GPAW calculations with PBEsol guide the search. The target is a minimum direct gap of 1.532 eV for Zn2SeS (R3m), within 0.007 eV. We vary the pressure. Only a fixed set of settings is available: 0, 1, 2 and 3 GPa.

Run one uses 0 GPa and yields 1.431 eV.

With the first run placed at the extreme end of the range and its result too low, the search could only move in one direction. 2 GPa was therefore tried next, giving 1.528 eV. We are within the tolerance now, and the search stops after two runs.